The aim here is to find, among 10 crystals of the CsCl type, one with a lattice parameter a of 3.09 Å to within 0.03 Å. Each candidate is calculated in turn using RPBE in VASP 6.6.1. The mean atomic mass is already known for each candidate and is listed below.

```
candidate  mean atomic mass (u)
ZrRu                       96.1
CoB                        34.9
YZn                        77.1
AlPd                       66.7
GaNi                       64.2
ZrOs                      140.7
AlIr                      109.6
TiRu                       74.5
LaZn                      102.1
FeSi                       42.0
```

Earlier work on crystals of the CsCl type suggests a helpful rule for them: where the mean atomic mass is higher, the lattice parameter a is mostly larger as well. This guides the choice.

1. The first candidate is CoB, with a lattice parameter a of 2.49 Å.
2. That is too low, so we turn to a crystal with a higher mean atomic mass: YZn, whose mean atomic mass is 77.1 u. It gives 3.62 Å.
3. A linear estimate from the last two results points to a mean atomic mass near 57.3 u. The nearest remaining candidate is GaNi, at 64.2 u, which yields 2.95 Å.
4. A linear estimate through the two most recent results gives a mean atomic mass of about 66.9 u. Of the candidates still available, AlPd lies nearest at 66.7 u, and its result is 3.10 Å.

With 3.10 Å, AlPd reaches the target of 3.09 Å, after four runs.